Finding the biaxial strain in the (0001) plane that brings Zr5Sn3Se (P6_3/mcm) to a chosen volume per atom

At which biaxial strain in the (0001) plane does the volume per atom of Zr5Sn3Se (P6_3/mcm) reach 20.939 Å³, within 0.050 Å³? Calculations with PET-OMAD-S in UPET 0.3.1 answer this. We can compute the crystal only at -1.6, -0.8, 0, +0.8 and +1.6 %.

The search opens at -1.6 % with a result of 20.503 Å³. So far the result is too low, and physics points the way: stretching a crystal usually gives it more volume. The search therefore tries -0.8 % and obtains 20.726 Å³. Fitting a straight line to the last two runs, we expect the target at about -0.04 %. The run at 0 %, the nearest setting, returns 20.955 Å³. The value falls inside the tolerance around the target, which ends the search after three runs.

For reference, the table gathers all of these runs in the order they happened.

```
strain (%)  volume per atom (Å³)
-1.6                      20.503
-0.8                      20.726
0                         20.955
```